## Locating a wanted effective hole mass among crystals of space group Cm that contain tellurium

Which of the 8 crystals of space group Cm that contain tellurium reaches an effective hole mass of 0.24 mₑ, within 0.01 mₑ, follows from calculations with PBE+D3(BJ) in SIESTA 5.4.2, run for one candidate at a time. Earlier calculations give the band gap of each candidate, as the following table lists.

| candidate | band gap (eV) |
|---|---|
| GaIn3TeSe3 | 0.32 |
| Al2GaInTeSe3 | 1.04 |
| ZnIn2Te3Se | 0.58 |
| AlGaIn2TeSe3 | 0.68 |
| Al3GaTeSe3 | 1.05 |
| Ga4TeSe3 | 0.53 |
| Mg6Te3Se2S | 1.99 |
| Ga8TeSe6S | 0.65 |

For crystals of space group Cm that contain tellurium, earlier results link a larger band gap to a larger effective hole mass in most cases. The choice of the next candidate follows this trend.

The search starts with ZnIn2Te3Se, whose effective hole mass comes out at 0.17 mₑ. The value is too low, so AlGaIn2TeSe3, with a larger band gap of 0.68 eV, comes next and gives 0.21 mₑ. Since the value lies below the target, the search picks Al2GaInTeSe3, whose band gap of 1.04 eV is larger. It gives 0.29 mₑ. After three runs, the search stops with no crystal found. The results and the guiding rule give the wanted crystal a band gap between 0.68 eV and 1.04 eV, yet none of the untried candidates lies there. AlGaIn2TeSe3 comes closest, with 0.21 mₑ.